Using SevenNet-l3i5+D3(BJ) in SevenNet, we calculate the formation energy of 10 crystals that contain tellurium one at a time until we find one that reaches -0.377 eV/atom within 0.020 eV/atom.

The mean atomic mass of each candidate is known beforehand and is listed below.

| candidate | mean atomic mass (u) |
|---|---|
| GaInTe2 (R3m) | 109.94 |
| BiSbTe2Se (R3m) | 132.98 |
| In6Te3Se2S (Cm) | 105.14 |
| BiSb3Te2Se4 (Pm) | 114.53 |
| BiSbTe2S (C2/m) | 123.60 |
| Bi2TeSeS (R3m) | 131.32 |
| Ga3InTe4 (P3m1) | 104.30 |
| BaLiTeF (P4/nmm) | 72.72 |
| ReTeS (F-43m) | 115.29 |
| Mo4TeSe6S (Pm) | 84.77 |

Earlier results for crystals that contain tellurium show that those with a higher mean atomic mass mostly have a higher formation energy, and this guides our choice among the candidates.

For the first candidate, BaLiTeF, the formation energy comes to -2.376 eV/atom. To raise the result, a candidate with a higher mean atomic mass is selected: BiSbTe2Se (132.98 u), giving -0.261 eV/atom. A straight line through the last two results puts the target at a mean atomic mass of about 129.67 u. Of the crystals left, Bi2TeSeS comes nearest, with 131.32 u, and it gives -0.395 eV/atom. Since this is within the tolerance of the target, this crystal is the one we were looking for.